This search looks for the biaxial strain in the (0001) plane that brings the band gap of AlN (wurtzite) to 4.305 eV, to within 0.030 eV, using r2SCAN in GPAW. Because runs can only be performed at 0, +1, +2 and +3 %, the question comes down to choosing among these settings.

At 0 %, the opening run comes out at 4.927 eV.

The search began at the edge of the range, where the result turned out too high. That narrowed the options to settings on one side only, and the following run, with +1 %, gives 4.711 eV.

A linear estimate from the last two runs points to roughly +2.9 %, so the next run uses the nearest available setting, +3 %, and yields 4.289 eV.

That falls inside the tolerance, which brings the search to a close.